### Determination of the strain along [001] under uniaxial stress that gives MoP2 (C2/m) a prescribed uniaxial stress

For MoP2 (C2/m), the strain along [001] under uniaxial stress is sought at which the uniaxial stress equals -3.3 GPa, within 0.8 GPa. Calculations with PBEsol, carried out in the unnamed code, provide the answer. The available settings are restricted to -2.4, -1.2, +1.2 and +2.4 %, and no intermediate values can be computed.

The search begins at -2.4 %, where the value obtained is -7.5 GPa. The next run uses +1.2 % and gives 3.8 GPa. This setting was chosen because the value so far was too low, and more stretching needs more tensile stress. A linear estimate from the last two results places the target near -1.1 %. The run is therefore made at -1.2 %, the closest setting available, and yields -3.8 GPa. The result is thus close enough to the target, and the search is complete after three runs.

The following table gives all runs in the order in which they were made.

```
strain (%),uniaxial stress (GPa)
-2.4,-7.5
1.2,3.8
-1.2,-3.8
```